## Screening crystals that contain selenium for a specified maximum atomic spin moment

This record addresses the following question: which of 14 crystals that contain selenium has a maximum atomic spin moment of 1.532 μB, within 0.100 μB? The maximum atomic spin moment is calculated for one candidate at a time with PBE in SIESTA.

The mean nearest-neighbour distance of each candidate is known from earlier calculations and is listed below.

| candidate | structure | mean nearest-neighbour distance (Å) |
|---|---|---|
| NiH2SeO5 | C2/c | 1.5039 |
| CdNiSe2 | R3m | 2.4691 |
| MnCdSe2 | R-3m | 2.7595 |
| VSeO | Cmmm | 2.1276 |
| Mn2TeSe | P4/mmm | 2.8060 |
| MnZnSe2 | R3m | 2.5195 |
| CrSe | wurtzite | 2.5302 |
| SrCoSeO2 | P4/mmm | 2.2720 |
| MnSe | wurtzite | 2.5666 |
| Mn3HgSeS3 | Pm | 2.4629 |
| Mn4Te2SeS | R3m | 2.5761 |
| MnHgSeS | P3m1 | 2.4817 |
| MnHgSe2 | R3m | 2.5960 |
| FeAuSe2 | R3m | 2.4363 |

The choice of candidate is guided by earlier results for crystals that contain selenium: where the mean nearest-neighbour distance is larger, the maximum atomic spin moment is mostly larger as well.

The first candidate is FeAuSe2, with a maximum atomic spin moment of 3.423 μB.

As the result exceeds the target, the next candidate should have a smaller mean nearest-neighbour distance. VSeO, with 2.1276 Å, yields 1.557 μB.

This crystal is the one that was sought, and the search ends here.